This brief looks for the strain along [100] under uniaxial stress at which InAlN2 (P-4m2) has a minimum direct gap of 1.053 eV, to within 0.007 eV. The calculations use PBEsol and are run with VASP. For reference, the available settings are 0, +1, +2 and +3 %, and no others.

The first run, at +1 %, gives 1.073 eV.

This is too high. One run does not show which way to go, so a second run is made at +2 %. It gives 1.037 eV.

Neither +1 % nor +2 % gives a result within the tolerance, although the target of 1.053 eV lies between them and they are neighbours. The closer of the two is +2 %, at 1.037 eV. Linear interpolation puts the target at about +1.6 %.